## Search over pressure for a wanted density in GaAs (Pa-3)

Runs with GFN1-xTB in tblite are to find the pressure at which the density of GaAs (Pa-3) is 5.523 g/cm³, within 0.020 g/cm³. Choice of setting is restricted to 0, 1, 2 and 4 GPa.

Beginning at 0 GPa: 5.438 g/cm³. Pressure raises the density. With the value too low, this points to 2 GPa, which gives 5.623 g/cm³. A straight line through the last two runs reaches the target near 0.9 GPa. The nearest available setting is 1 GPa, which gives 5.532 g/cm³. The target of 5.523 g/cm³ is met within tolerance, so the search stops here.